Search over 14 crystals that contain zirconium for a maximum zone-centre phonon frequency without LO shift of 329.01 cm⁻¹, to within 20.00 cm⁻¹. Calculations: PET-OMat-S in UPET, one crystal at a time. From previous calculations, the mean nearest-neighbour distance of each candidate is as follows.

```
candidate   structure  mean nearest-neighbour distance (Å)
ZrHfZn6          I4mm                                 2.77
Sr2ZrSnO6       Fm-3m                                 2.24
ZrFe2Ge2       I4/mmm                                 2.45
ZrHf5N6         P-3m1                                 2.26
ZrTe          WC type                                 2.93
Zr2Ag          I4/mmm                                 3.04
ZrNb4AlN6        P3m1                                 2.18
Zr2VCo3Si3       Amm2                                 2.45
ZrHfTiN3         C2/m                                 2.20
ZrHf2Nb2N5       Imm2                                 2.23
ZrC         rock salt                                 2.35
ZrPd5           F-43m                                 2.75
ZrHf2MoN4        P4mm                                 2.19
ZrHf2TaSi8       C222                                 2.62
```

In earlier results for crystals that contain zirconium, a lower maximum zone-centre phonon frequency without LO shift was mostly found together with a larger mean nearest-neighbour distance. This steers the choice. Began with ZrHf2TaSi8 and got 376.67 cm⁻¹. Going to a larger mean nearest-neighbour distance because the value is too high: ZrPd5, mean nearest-neighbour distance 2.75 Å, result 330.82 cm⁻¹. ZrPd5 gives 330.82 cm⁻¹, close enough to 329.01 cm⁻¹. Stopping here, two runs in all.